The biaxial strain in the (0001) plane at which Ba2NF (P-3m1) reaches a target effective hole mass

Using PBE in Quantum ESPRESSO, we determine the biaxial strain in the (0001) plane at which Ba2NF (P-3m1) attains an effective hole mass of 2.69 mₑ, to within 0.05 mₑ. We compute this quantity only at 0, +1.5, +3 and +4.5 %.

The search begins at +3 %, which yields 2.78 mₑ. This is too high, and a single run does not show which way to go, so we add a second run at +1.5 %, which gives 2.54 mₑ. The results for +1.5 % and +3 % enclose the target of 2.69 mₑ, but the available settings do not allow a closer approach. The nearest result comes from +3 % and equals 2.78 mₑ. Linear interpolation gives an estimate of about +2.4 % for the target.